Finding a crystal with a wanted minimum direct gap among crystals of two elements

The question here is which of 10 crystals of two elements has a minimum direct gap of 3.522 eV, within 0.200 eV. The minimum direct gap is calculated one candidate at a time with WC in Elk 10.4.9. The crystal structures used here had been relaxed beforehand with a different method, PBE.

The mean atomic mass of each candidate is already known and is listed in the table below.

```
candidate    structure  mean atomic mass (u)
LiCl       zinc blende                 21.20
BaH2          fluorite                 46.45
SiGe       zinc blende                 50.36
BaF2          fluorite                 58.44
ZrO2          fluorite                 41.07
HfO2          fluorite                 70.16
SiO2          P4_2/mnm                 20.03
ZrO2          P4_2/nmc                 41.07
LiCl          wurtzite                 21.20
CsAu         CsCl type                164.94
```

For crystals of two elements, previous calculations suggest that a higher mean atomic mass usually goes together with a smaller value of the minimum direct gap. The search made use of this trend. For the first candidate, LiCl (wurtzite), the calculated minimum direct gap is 5.791 eV. This is too high, so the next candidate has a higher mean atomic mass: BaF2, with 58.44 u. It gives 6.789 eV. The result for BaF2 moved away from the target, against the rule of thumb, so the mean atomic mass is not all that counts. The search goes on from here. Since the result is above the target, a crystal with a higher mean atomic mass is chosen next. This is CsAu, whose mean atomic mass is 164.94 u, and it gives 1.764 eV. The value is too low. The next choice is therefore HfO2, which has a lower mean atomic mass of 70.16 u, and its result is 3.614 eV. This is within the tolerance of the target, so this crystal is the one that was looked for.